The task is to find, among 12 sheets that contain aluminium, one with a density of states near the Fermi level of 0.244 states/eV per atom, to within 0.030 states/eV per atom. Each candidate is calculated separately with PBE+D3(BJ) in VASP 6.6.1.

The following table collects the mean nearest-neighbour distance of the candidates from earlier calculations.

<table>
<tr><th>candidate</th><th>form</th><th>mean nearest-neighbour distance (Å)</th></tr>
<tr><td>Al2In2Te3Se3</td><td>2 layers</td><td>2.6042</td></tr>
<tr><td>Al2CuS4</td><td>2 layers</td><td>2.2579</td></tr>
<tr><td>MnAlGaSe4</td><td>2 layers</td><td>2.4383</td></tr>
<tr><td>AlInTe3</td><td>2 layers</td><td>2.7516</td></tr>
<tr><td>AlInTeSe2</td><td>single layer</td><td>2.6214</td></tr>
<tr><td>ZnAl2S4</td><td>single layer</td><td>2.2691</td></tr>
<tr><td>AlIn3Bi2Sb2</td><td>single layer</td><td>2.8870</td></tr>
<tr><td>Ti5AlI2</td><td>2 layers</td><td>2.7931</td></tr>
<tr><td>Al2SbAs</td><td>2 layers</td><td>2.6075</td></tr>
<tr><td>Al2GePbI2</td><td>parallel, I over Pb</td><td>2.8278</td></tr>
<tr><td>AlSb</td><td>single layer</td><td>2.7850</td></tr>
<tr><td>AlPd4RuI2</td><td>single layer</td><td>2.7110</td></tr>
</table>

Within sheets that contain aluminium, the density of states near the Fermi level has mostly been higher where the mean nearest-neighbour distance is larger, according to earlier results. This rule, limited to sheets that contain aluminium, steers the choice of candidates. We begin with AlPd4RuI2. Its density of states near the Fermi level comes out as 0.856 states/eV per atom. Because this is too high, we try ZnAl2S4, which has a smaller mean nearest-neighbour distance (2.2691 Å), and obtain 0.175 states/eV per atom. The value is too low. A larger mean nearest-neighbour distance should help, so MnAlGaSe4 (2.4383 Å) is next. Its result is 0.256 states/eV per atom. MnAlGaSe4 meets the target with 0.256 states/eV per atom, after three runs.